Using UPET 0.3.1 with PET-OMAD-S, we calculate the mean nearest-neighbour distance of 10 crystals that contain indium, one at a time, until one reaches 2.3358 Å within 0.0300 Å.

We list the known mean atomic mass for each candidate here.

\begin{tabular}{lrr}
\hline
candidate & structure & mean atomic mass (u) \\
\hline
AlIn2AsP2 & Cm & 66 \\
In5Sb4As & R3m & 114 \\
Li4GaIn3Se8 & R3m & 67 \\
InN & NiAs type & 64 \\
YScIn2N4 & P2/m & 52 \\
In2AgAu4Sn & Pmm2 & 156 \\
In2AsN & P-4m2 & 80 \\
GaInHgTe4 & I-4 & 128 \\
GaIn3N4 & P3m1 & 59 \\
In3Au5O4 & C2/m & 116 \\
\hline
\end{tabular}

We are guided by a trend from earlier results for crystals that contain indium: a higher mean atomic mass mostly comes with a larger mean nearest-neighbour distance.

1. Our first calculation, for GaInHgTe4, yields 2.6966 Å.
2. The result is above the target. Next is In2AsN, with a lower mean atomic mass of 80 u, giving 2.3253 Å.

The search ends here, since this crystal is the one that matches 2.3358 Å.